Using r2SCAN+D4 in the unnamed code, we search for the thickness of a film with (010) faces at which the electron affinity of CsCN (Amm2) equals 1.20 eV to within 0.02 eV. We should keep in mind that runs are possible only at 8.6, 11.5, 14.4 and 17.2 Å.

Our first run is made at 17.2 Å and returns 1.27 eV.

The first run was made at one end of the range of settings, and its value came out too high. Only settings on one side of it are left to try, so we turn next to 14.4 Å, which gives 1.21 eV.

The result therefore lies close enough to the target of 1.20 eV, and we stop after two runs.